The mean nearest-neighbour distance of HfNiSi (half-Heusler) should come to 2.4897 Å, within 0.0010 Å. The biaxial strain in the (001) plane that achieves this is sought with PBE in Quantum ESPRESSO. At -2.25, -1.5, -0.75 and 0 % a run is possible, and at no other setting.

A first calculation at -1.5 % returns 2.4970 Å.

Current value: too high. It is known that stretching a crystal usually moves its atoms apart. Accordingly, -2.25 % comes next and gives 2.4897 Å.

Close enough to 2.4897 Å. The search stops after two runs.